# Tuning the volume per atom of MgO (rock salt) by changing the strain along [001] under uniaxial stress

For MgO (rock salt), we looked for the strain along [001] under uniaxial stress at which the volume per atom was 9.34 Å³, give or take 0.01 Å³. We ran PET-OMAD-S in UPET at one setting after another. We restricted ourselves to -2, -1, 0, +1 and +2 %, because no calculations could be carried out at any other setting.

We started at 0 % and got 9.38 Å³. At this point the value was too high. We knew that stretching a crystal usually gives it more volume, so we chose -1 % as the next setting, on the side that this pointed to. It gave 9.34 Å³. That result fell within the tolerance of the target, and we ended the search after two runs.